Using VASP 6.6.1 with PBE, we change the share of Li replaced by Na for LiF (rock salt) until its lattice parameter a lies within 0.030 Å of 4.567 Å. Calculations are limited to the settings 0, 25, 75 and 100 %.

The run at 0 % comes first and returns 4.059 Å. An extreme setting was tried first. Its result falls short of the target, which leaves settings on one side only. Next: 25 %, with 4.280 Å. A straight line through the last two runs reaches the target near 57 %. The nearest available setting is 75 %, which gives 4.581 Å. The result is close enough to 4.567 Å, and the search ends here.